The aim here is to find the thickness of a film with (110) faces at which ZnSe (zinc blende) has an ionisation energy of 5.674 eV, within 0.005 eV. The ionisation energy was calculated with PBE in GPAW 26.7.0. All structures were taken from an earlier relaxation with PBEsol. Runs could be performed only at 4, 8, 11.9 and 15.9 Å.

Starting at 11.9 Å, we obtain 5.651 eV.

This falls short of the target. A second run, at 4 Å, is needed to see which way the value moves, and it gives 5.747 eV.

With the target between the values at 4 Å and 11.9 Å, the next setting is 8 Å, between the two, giving 5.676 eV.

This value is close enough to the target of 5.674 eV, and no further runs are needed.